## GaN (wurtzite): shear strain between [0001] and [11-20] needed for a chosen band gap

The question is at which shear strain between [0001] and [11-20] the band gap of GaN (wurtzite) comes to 1.654 eV, within 0.010 eV. It is settled by LDA calculations run in Quantum ESPRESSO. Relaxation was done separately, with PBE, ahead of these calculations. Runs are possible only at 0, +1.8, +3.6 and +5.4 %.

The first run, at +5.4 %, gives 1.570 eV. Result too low at the extreme setting used first. Only one side is left to try, starting with +3.6 %: 1.630 eV. The step helped but fell short. Continuing to 0 % gives 1.722 eV. With the target between the values at 0 % and +3.6 %, the run at +1.8 % gives 1.685 eV. No setting meets the target of 1.654 eV. The results of +1.8 % and +3.6 %, neighbouring settings, lie on either side of it, but neither is within the tolerance. Closest is +3.6 %, with 1.630 eV. A straight line between the two results reaches 1.654 eV at about +2.8 %.